This section searches 12 crystals that contain aluminium for an elastic constant C44 of 26.7 GPa ± 5.0 GPa. Calculations use AM05 in VASP, one candidate at a time. Values of the mean nearest-neighbour distance, known from earlier calculations, are:

```
candidate     structure  mean nearest-neighbour distance (Å)
AlNi          CsCl type                                 2.48
AlN            wurtzite                                 1.89
AlF3               R-3c                                 1.81
AlN         zinc blende                                 1.90
AlSb           wurtzite                                 2.67
AlGa2Sb3          I-4m2                                 2.66
Al3SbAs2          I-4m2                                 2.51
AlAgTe2            P3m1                                 2.73
AlGa2As3          I-4m2                                 2.46
Mg2AlCuSe4        I-42m                                 2.45
AlIr          CsCl type                                 2.59
AlCl3              R-3c                                 2.34
```

Earlier results for crystals that contain aluminium show that those with a larger mean nearest-neighbour distance mostly have a lower elastic constant C44. This guides the choice of candidates.

For AlAgTe2, the first candidate, the calculation gives 12.3 GPa. The value is too low. AlGa2Sb3, whose mean nearest-neighbour distance is smaller at 2.66 Å, is calculated next and gives 38.6 GPa. Fitting a straight line to the last two points gives a mean nearest-neighbour distance of about 2.69 Å. AlSb, at 2.67 Å, is the nearest match left. It yields 23.2 GPa. This crystal fits the search, which ends after three runs.